## Selecting one of the crystals of space group P1 that contain nitrogen by its Young's modulus

The Young's modulus is to be calculated with PBEsol in the unnamed plane-wave code, one crystal at a time, until one of 9 crystals of space group P1 that contain nitrogen is found with a value of 664 GPa, within 6 GPa. Before the search starts, the volume per atom of the candidates is already available from earlier calculations. The values are collected here.

\begin{tabular}{lr}
\hline
candidate & volume per atom (Å³) \\
\hline
Si3GeN4O2 & 12.39 \\
YAl6GaIn4N12 & 12.60 \\
Mg4Si2GeSnN8 & 11.71 \\
Zr2HfSi3N8 & 11.61 \\
Ti3GeN4O2 & 15.82 \\
B3P2C6N & 7.41 \\
Ga3In2AsN4 & 14.74 \\
YSc2In2N5 & 12.36 \\
TiGe3N4O2 & 14.63 \\
\hline
\end{tabular}

In earlier results for crystals of space group P1 that contain nitrogen, those with a larger volume per atom mostly had a lower Young's modulus. This trend is used to decide which candidate to try next. The first candidate is YSc2In2N5, with a Young's modulus of 273 GPa. The value is too low. We move to a smaller volume per atom and take B3P2C6N (7.41 Å³), which gives 661 GPa. That is within the tolerance, so this is the crystal the search was meant to find.